Lattice parameter c of Hf2TiMoO8 (Pmm2) as a function of pressure

This section determines the pressure at which Hf2TiMoO8 (Pmm2) has a lattice parameter c of 5.088 Å, within 0.010 Å, using MACE-MPA-0 in MACE 0.3.16. At present, runs can be set up at 0, 4, 8 and 16 GPa only.

With the first setting, 16 GPa, the value is 5.008 Å. It is known that pressure usually shortens the lattice parameters. As the current value is too low, the next setting is 8 GPa, and it gives 5.087 Å. With this, the search is complete after two runs.